### Tuning the lattice parameter a of Co3Au3Sn2 (R3m) by pressure

The question is which pressure gives Co3Au3Sn2 (R3m) a lattice parameter a of 4.071 Å, allowing 0.002 Å. It is settled by LDA calculations in VASP 6.6.1. Runs exist for 0, 2, 4 and 6 GPa only.

The search begins at 0 GPa, with a result of 4.095 Å. The value so far is too high. Since pressure usually shortens the lattice parameters, the next setting is 4 GPa, on the side this points to. It gives 4.071 Å. Here the result is close enough to 4.071 Å to fall within the tolerance, which ends the search.